The question for HfCoNiSi2 (I-4m2) is at which biaxial strain in the (110) plane its volume per atom reaches 13.57 Å³, within 0.03 Å³. We answer it with PBEsol calculations in GPAW. The calculations can only be run at the following settings: 0, +1.2, +2.4 and +3.6 %.

Our first run is at 0 %. It gives 13.19 Å³. Our current result is too low. We know from physics that stretching a crystal usually gives it more volume. This points to +1.2 % as the next setting, and the calculation gives 13.38 Å³.

A straight line through the last two runs reaches the target at about +2.4 %. The nearest setting available is +2.4 %, which gives 13.58 Å³. The result therefore meets the target of 13.57 Å³ within the tolerance, and we end the search.